Target: substitution energy of 0.214 eV, tolerance 0.050 eV, among 11 iodine-doped crystals. Substitution energy is computed per candidate, using SevenNet-l3i5+D3(BJ) in SevenNet 0.13.0.

Change in volume per atom of the candidates, from earlier calculations:

| candidate | crystal structure | defect | change in volume (%) |
|---|---|---|---|
| W4Te3Se5 | P3m1 | I-doped, cell of 36 atoms | 0.631 |
| FeSe2 | Pnnm | I-doped, cell of 24 atoms | 2.483 |
| Se | P3_221 | I-doped, cell of 27 atoms | 1.133 |
| Sn4Se3S5 | Pm | I-doped, cell of 24 atoms | 3.264 |
| Zn2TeSe | P3m1 | I-doped, cell of 36 atoms | 0.271 |
| BaGa4Se7 | Pc | I-doped, cell of 24 atoms | 3.955 |
| Mo2Se3S | P3m1 | I-doped, cell of 36 atoms | 2.572 |
| Mg3ZnTe4 | P-43m | I-doped, cell of 32 atoms | 0.352 |
| ZrHf3Se8 | P-3m1 | I-doped, cell of 36 atoms | 0.909 |
| Ga3InS4 | P3m1 | I-doped, cell of 32 atoms | 4.006 |
| H6C6Br3N | P2_1/m | I-doped, cell of 32 atoms | 1.734 |

The choice follows a trend seen before in iodine-doped crystals. A larger change in volume per atom there mostly means a higher substitution energy.

Run 1, I-doped Se: -0.282 eV.

The result is below target, so I-doped FeSe2, with a larger change in volume per atom of 2.483 %, is next. It gives 0.819 eV.

Straight-line estimate for change in volume per atom: 1.741 %. Of the remaining crystals, I-doped H6C6Br3N (1.734 %) comes closest. Result 0.237 eV.

This crystal is the one the search was looking for.